Screening of crystals of space group P3m1 by mean nearest-neighbour distance

Target for this search: a mean nearest-neighbour distance of 2.385 Å, within 0.030 Å, among 12 crystals of space group P3m1. The candidates are calculated one by one with LDA in SIESTA. The following table gives the known mean atomic mass of each candidate.

| candidate | mean atomic mass (u) |
|---|---|
| In3BN4 | 51.41 |
| Al4Se3S | 47.11 |
| TiWMo2Te8 | 120.37 |
| TiSnPbC | 96.45 |
| NaLi5As2 | 25.94 |
| Zn2Cd4Te3Se3 | 100.01 |
| W2MoS6 | 72.89 |
| ZrMoN | 67.06 |
| Si7C | 26.08 |
| WMo3Te7Se | 120.32 |
| AlIn3N4 | 53.43 |
| Zn3CdO4 | 46.57 |

The choice is guided by a trend seen in earlier results for crystals of space group P3m1: where the mean atomic mass is higher, the mean nearest-neighbour distance is mostly larger as well.

1. The search began with Zn2Cd4Te3Se3. Its mean nearest-neighbour distance came out as 2.572 Å.
2. As the value is too high, the search moved to a lower mean atomic mass, choosing W2MoS6 (72.89 u). The calculation gave 2.393 Å.

The result matches the target of 2.385 Å, so this is the crystal that was looked for. The search took two runs.